At which pressure does the lattice parameter a of TiAl (P4/mmm) reach 2.811 Å, within 0.003 Å? We answer this with MEAM calculations in LAMMPS. Calculations exist for 0, 1.5, 3 and 6 GPa and for no other settings.

The first run, at 0 GPa, gives 2.841 Å.

Because pressure usually shortens the lattice parameters, a result that is too high calls for a move toward 3 GPa. That run gives 2.809 Å.

This lies within the tolerance of the target. The search took two runs.

Exactly 2.811 Å would need about 2.81 GPa, by interpolation between runs.